Which of the point defects in crystals that contain oxygen has the change in volume per atom we want?

The question is which of 9 point defects in crystals that contain oxygen has a change in volume per atom of 1.2 %, to within 0.1 %. To answer it, we calculate the change in volume per atom candidate by candidate, using PBE in VASP.

Before we start, it helps to look at the distance to the site's neighbours of each candidate. These values come from earlier calculations:

| candidate | crystal structure | defect | mean distance to neighbours (Å) |
|---|---|---|---|
| SrZrO3 | cubic perovskite | 8.33% N | 2.101 |
| AlInO3 | Cm | Si-doped, cell of 30 atoms | 1.863 |
| BaSrZr2O6 | I-42m | 16.7% N | 2.190 |
| HfTi3O8 | P-4m2 | 16.7% Nb | 1.999 |
| Sr2Co2O5 | P4/mmm | 25% Mn | 1.888 |
| ZrHfTi2O8 | Imm2 | Sb-doped, cell of 36 atoms | 2.092 |
| GeSn3O8 | Pmmm | Sb-doped, cell of 24 atoms | 2.020 |
| ScAlO3 | R3c | 12.5% Pb | 2.299 |
| AlGaIn2O6 | P-6m2 | P-doped, cell of 30 atoms | 2.284 |

Earlier results tell us something useful about point defects in crystals that contain oxygen: when the distance to the site's neighbours is larger, the change in volume per atom is mostly larger as well. This guides which candidate we pick.

For Sb-doped ZrHfTi2O8, the first one we try, the change in volume per atom is 1.7 %.

We are above the target, which points to a smaller distance to the site's neighbours. The next candidate is Sb-doped GeSn3O8, with a distance to the site's neighbours of 2.020 Å, and it gives 1.7 %.

That is too high, so next we try a crystal with a smaller distance to the site's neighbours: HfTi3O8 with 16.7% Nb, whose distance to the site's neighbours is 1.999 Å. It gives 1.6 %.

The value is above the target. We move to a smaller distance to the site's neighbours and pick Sr2Co2O5 with 25% Mn, with 1.888 Å, which gives 1.2 %.

That is the crystal we wanted. The search ends here.